**A search of crystals of space group P422 for a given lattice parameter a**

We look for a lattice parameter a of 5.883 Å, within 0.030 Å, among 9 crystals of space group P422. Each candidate gets its own PBEsol calculation in the unnamed plane-wave code. For guidance, here is the known mean atomic mass of each candidate:

| candidate | mean atomic mass (u) |
|---|---|
| Ta8BC3 | 124.54 |
| TaNbTe8 | 129.47 |
| TaNbS8 | 53.03 |
| Al8Cu2PtIr | 60.85 |
| Ta8B3C | 124.34 |
| V2BiSbO8 | 46.72 |
| Ta8Ni3Pt | 151.56 |
| Ta8NiPt3 | 174.29 |
| TaNbSe8 | 90.56 |

Earlier work on crystals of space group P422 links mean atomic mass to lattice parameter a. A higher mean atomic mass mostly comes with a larger lattice parameter a. The choice of candidates follows this.

The first candidate is V2BiSbO8. Its lattice parameter a comes out at 5.509 Å.

Below target. We move to a higher mean atomic mass and calculate TaNbSe8, at 90.56 u. This gives 5.888 Å.

Its result meets the target of 5.883 Å. This crystal is the answer.